Aim: a crystal among 11 crystals that contain zirconium with a mean nearest-neighbour distance of 2.524 Å, within 0.040 Å. Method: PBE in SIESTA 5.4.2, one candidate at a time. The candidates and their known mean atomic masses:

| candidate | mean atomic mass (u) |
|---|---|
| K2ZrB2O6 (R-3m) | 26 |
| ZrSn3C4 (P-43m) | 62 |
| Zr4CdSnC2 (P-6m2) | 78 |
| ZrWN2 (P-6m2) | 76 |
| ZrTiGe2 (P-6m2) | 71 |
| ZrHf4GeO12 (I222) | 59 |
| ZrWO5 (Amm2) | 51 |
| LuZrHf2 (Pmm2) | 156 |
| ZrHfO4 (R-3m) | 56 |
| Zr3Hf3CN5 (P2/m) | 74 |
| ZrZnH6 (R-3m) | 20 |

Among crystals that contain zirconium, a higher mean atomic mass has mostly gone with a larger mean nearest-neighbour distance in earlier results. I let this guide my choice.

For the first candidate, K2ZrB2O6, the result is 1.719 Å. With the result below the target, I go to a higher mean atomic mass and calculate ZrWN2 (76 u). It gives 2.122 Å. Since the result falls short of the target, I choose Zr4CdSnC2, with a higher mean atomic mass of 78 u. It yields 2.521 Å. The result is close enough to 2.524 Å, so this crystal is my answer.